# Search among crystals that contain tin for a target bulk modulus

Runs with PBEsol in the unnamed plane-wave code are used to find a crystal with a bulk modulus of 28.7 GPa, within 4.0 GPa. There are 14 crystals that contain tin to choose from, and they are calculated one at a time. For each candidate, the volume per atom is already known from previous calculations. The table collects these values.

\begin{tabular}{lrr}
\hline
candidate & structure & volume per atom (Å³) \\
\hline
CaCuAuSn2 & P2/c & 22.4 \\
InCuSn2 & P4/mmm & 22.2 \\
SiGe2Sn & P-4m2 & 24.6 \\
Si2Ge3SnN8 & C2 & 11.3 \\
Mg3SnO & Pm-3m & 16.4 \\
NiPdSn4 & P4/mmm & 21.1 \\
ZrSn3Te8 & R-3m & 30.9 \\
SnN3 & R-3m & 10.9 \\
Si2GeSn & P31m & 23.9 \\
CoCu2Au3Sn6 & P-3m1 & 20.0 \\
Ag2AuSn & P-3m1 & 18.8 \\
Ba3TiSn2O9 & P-3m1 & 13.5 \\
Ba3HfSn2O9 & P-3m1 & 14.1 \\
Ba2Sn3O8 & C2/m & 16.1 \\
\hline
\end{tabular}

Among crystals that contain tin, a larger volume per atom mostly goes with a lower bulk modulus. The search uses this to pick candidates.

1. A first calculation for Ag2AuSn yields a bulk modulus of 100.0 GPa.
2. Too high a value calls for a larger volume per atom. The next candidate is SiGe2Sn, at 24.6 Å³. The result is 64.1 GPa.
3. A linear estimate from the last two results gives a volume per atom of about 30.3 Å³. The closest remaining candidate is ZrSn3Te8, with 30.9 Å³. Its result is 29.6 GPa.

The result matches the target of 28.7 GPa within the tolerance. The search ends with this crystal.